Search over biaxial strain in the (0001) plane for a target minimum direct gap of MgZnO2 (R3m)

I searched for the biaxial strain in the (0001) plane that gave MgZnO2 (R3m) a minimum direct gap of 2.063 eV within 0.004 eV, calculating each setting with r2SCAN in VASP. The structures were not relaxed in these runs, as that had already been done with PBE. Runs were possible at 0, +1, +2 and +3 % and at no other settings.

The first run, at 0 %, gave 2.117 eV.

The result from the first run, made at an end setting, was too high. Because no setting existed past that end, the search could only continue in one direction, and +2 % gave 2.063 eV. That was within the tolerance of the target, so the search stopped there.